# Reaching a set volume per atom in LaScO3 (P-6m2) by changing the pressure

For LaScO3 (P-6m2), which pressure brings the volume per atom to 17.7 Å³, within 0.1 Å³? We calculate it with rev-vdW-DF2, using VASP. Only 0, 1.5, 3 and 6 GPa are possible settings for a run here.

At 0 GPa the result is 18.6 Å³. So far the result is too high. The physics helps here: pressure lowers the volume per atom. Following that, we run 3 GPa and obtain 18.2 Å³. From the last two runs, a straight line gives about 6.7 GPa. Closest available is 6 GPa, which gives 17.7 Å³. That is within the tolerance, so the search stops here.